The volume per atom of Ga3SbAsP (P3m1) depends on the biaxial strain in the (0001) plane. We look for the setting that gives 24.245 Å³, within 0.050 Å³. Each run uses PBEsol in VASP 6.6.1. We can run the calculation only at -1.5, -0.75, 0, +0.75 and +1.5 %.

Run one uses 0 % and yields 23.680 Å³. Here stretching a crystal usually gives it more volume. Our result is too low, so +0.75 % is the sensible next step. It yields 23.953 Å³. A straight line through the last two runs reaches the target at about +1.55 %. The nearest available setting is +1.5 %. It gives 24.227 Å³. The result is within the tolerance, so no further run is needed.